At which strain along [100] under uniaxial stress does the minimum direct gap of Si2Ge3SnN8 (Pm) come to 3.45 eV, within 0.01 eV? This was determined from mBJ calculations in VASP 6.6.1. The crystal structures used here had previously been relaxed with PBEsol. Within this study, runs can be made at 0, +0.8, +1.6 and +2.4 % and at no other setting.

Our initial setting of 0 % gives 3.50 eV.

+0.8 % was tried next, because the first run, made at the end of the range of settings, gave a value that was too high and left candidates on one side only. It gave 3.45 eV.

Since this result is within the tolerance, no further runs were needed. In total, the search took two runs.